Finding a target maximum atomic spin moment among films that contain cobalt

Question: which of 9 films that contain cobalt has a maximum atomic spin moment of 2.164 μB, within 0.100 μB? Maximum atomic spin moment was calculated one candidate at a time with r2SCAN in VASP. The structures had been relaxed with PBE beforehand. Known densities of states near the Fermi level from earlier calculations, per candidate:

| candidate | crystal structure | film | DOS within 0.2 eV of the Fermi level (states/eV per atom) |
|---|---|---|---|
| MnCo3(110) | Pmmm | 6.1 Å | 0.812 |
| CoSe2(001) | Pa-3 | 8.8 Å | 0.271 |
| CoNiCuSn(010) | P2_1/m | 4.3 Å | 0.694 |
| FeCoNi2(110) | Pmm2 | 8.1 Å | 0.882 |
| Co2Pd(11-20) | CdI2 type | 6.6 Å | 0.825 |
| CoNiPd(11-20) | P3m1 | 3.9 Å | 0.913 |
| AlCoAg(11-20) | P3m1 | 5.6 Å | 0.415 |
| MnFe2Co(110) | P4mm | 6.0 Å | 0.808 |
| CoMoSi(110) | half-Heusler | 3.9 Å | 0.508 |

Earlier results for films that contain cobalt show that those with a higher density of states near the Fermi level mostly have a larger maximum atomic spin moment. That guides the choice here.

The calculated maximum atomic spin moment of AlCoAg(11-20), the first candidate, is 1.799 μB.

That is below target. Next is CoMoSi(110), with a higher density of states near the Fermi level of 0.508 states/eV per atom. Result: 0.546 μB.

The rule of thumb fails for CoMoSi(110): its result is further from the target, so density of states near the Fermi level is not all that counts. Since the value is too low, a higher density of states near the Fermi level is needed. Co2Pd(11-20), with 0.825 states/eV per atom, gives 2.119 μB.

That is close enough to 2.164 μB to be within the tolerance, so this crystal is the one sought.